## Maximum zone-centre phonon frequency without LO shift across crystals that contain selenium: locating a target value

The search covers 9 crystals that contain selenium, looking for a maximum zone-centre phonon frequency without LO shift of 330 cm⁻¹ with a tolerance of 6 cm⁻¹. Each candidate is calculated separately with SevenNet-l3i5 in SevenNet. The following table collects the mean nearest-neighbour distance of each candidate from earlier calculations.

| candidate | structure | mean nearest-neighbour distance (Å) |
|---|---|---|
| AlTlSeS | R3m | 2.68 |
| InTlTeSe | Ima2 | 2.94 |
| Gd2SeS | R-3m | 2.83 |
| Li2Nb2Se3O3 | R3 | 2.23 |
| LaCeTa2Se2 | P4mm | 2.89 |
| AlGaIn2Se6 | P-6m2 | 2.62 |
| TaNbSe5 | P2/m | 2.49 |
| AlInHgTe2Se2 | C2 | 2.58 |
| YBiTeSe | R3m | 3.02 |

Within crystals that contain selenium, those with a larger mean nearest-neighbour distance have mostly shown a lower maximum zone-centre phonon frequency without LO shift in earlier results, and the selection follows this rule.

First, Gd2SeS is calculated, giving a maximum zone-centre phonon frequency without LO shift of 261 cm⁻¹. With the result below the target, the search moves to a smaller mean nearest-neighbour distance and takes AlTlSeS (2.68 Å), which gives 321 cm⁻¹. From a linear estimate, the target should correspond to a mean nearest-neighbour distance of about 2.66 Å. Next is AlGaIn2Se6, whose mean nearest-neighbour distance of 2.62 Å is nearest to that, giving 332 cm⁻¹. This crystal meets the target of 330 cm⁻¹, so the search ends after three runs.